Screening crystals that contain boron for a target formation energy

The goal is a formation energy of -0.350 eV/atom, to within 0.040 eV/atom, among 14 crystals that contain boron. Candidates are calculated one after another with LDA in the unnamed plane-wave code. The volume per atom of each candidate is known from earlier calculations:

<table>
<tr><th>candidate</th><th>volume per atom (Å³)</th></tr>
<tr><td>Co2MoB4 (Immm)</td><td>7.86</td></tr>
<tr><td>Ga4B2Sb5P (P1)</td><td>22.23</td></tr>
<tr><td>Ga3B3Sb5As (Cm)</td><td>21.42</td></tr>
<tr><td>AlBSbN (P-6m2)</td><td>16.10</td></tr>
<tr><td>Al3B5N8 (P3m1)</td><td>9.79</td></tr>
<tr><td>Sc3B5N8 (P3m1)</td><td>9.64</td></tr>
<tr><td>Ga3BSbP3 (Pmm2)</td><td>19.02</td></tr>
<tr><td>FeCoPdPtB4 (P1)</td><td>8.86</td></tr>
<tr><td>B4SbN3 (Pmm2)</td><td>12.87</td></tr>
<tr><td>B4PN3 (Cm)</td><td>7.11</td></tr>
<tr><td>Ga2BP3 (Cc)</td><td>16.37</td></tr>
<tr><td>BN (zinc blende)</td><td>5.74</td></tr>
<tr><td>Ga2BSb3 (Cc)</td><td>23.72</td></tr>
<tr><td>B2AsN (P-6m2)</td><td>12.79</td></tr>
</table>

Earlier results for crystals that contain boron show that those with a larger volume per atom mostly have a higher formation energy. This guides the choice of candidates.

Starting with BN, the formation energy comes out at -1.559 eV/atom. The result is below the target. We move to a larger volume per atom and take Ga3BSbP3 (19.02 Å³), which gives -0.139 eV/atom. The linear estimate is a volume per atom of about 17.05 Å³. Of the remaining candidates, Ga2BP3 comes closest with 16.37 Å³, and it gives -0.327 eV/atom. This crystal matches the target value -0.350 eV/atom, so the search stops after three runs.